Which biaxial strain in the (010) plane brings the mean nearest-neighbour distance of YSc3AlN5 (Cm) to 2.149 Å, within 0.001 Å, can be answered with PBEsol calculations in GPAW 26.7.0, and that is what was done here. Runs are only possible at -1, -0.5, 0, +0.5 and +1 %, so the answer has to come from one of those settings.

At -1 %, the first result is 2.136 Å. The value so far is too low, and since stretching a crystal usually moves its atoms apart, the next setting to try is -0.5 %, which gives 2.143 Å. A linear estimate from the last two results points to roughly -0.07 %. Running at 0 %, the nearest setting to that, gives 2.149 Å. This is close enough to the target of 2.149 Å, and the search ends after three runs.